### Finding the biaxial strain in the (010) plane that gives ScAl4InN6 (Cm) the wanted in-plane stress

Question: which biaxial strain in the (010) plane brings the in-plane stress of ScAl4InN6 (Cm) to 2.131 GPa, within 0.400 GPa? We use PBEsol calculations in VASP to find out. The available settings are -1.5, -0.75, +0.75 and +1.5 %. No other values can be used.

The first run is at −0.75 %. It gives −2.223 GPa. The current value is too low. Because more stretching needs more tensile stress, the next setting is +0.75 %. This run gives 2.284 GPa.

We are close enough to 2.131 GPa now, so we stop. In total we made two runs. An interpolation between the runs puts exactly 2.131 GPa at about +0.699 %.